**CoGe (P2_13): control of the mean nearest-neighbour distance by variation of the biaxial strain in the (001) plane**

The biaxial strain in the (001) plane at which the mean nearest-neighbour distance of CoGe (P2_13) reaches 2.379 Å, within 0.002 Å, is determined from calculations with PET-OMat-S in UPET. The settings accessible to the calculations are restricted to -3.6, -2.4, -1.2 and 0 %.

The first calculation, at -1.2 %, gives 2.375 Å.
It is known that stretching a crystal usually moves its atoms apart. With the value so far too low, 0 % was therefore calculated next, giving 2.379 Å.
This result meets the target within the tolerance. The search was accordingly concluded, two runs having been made in all.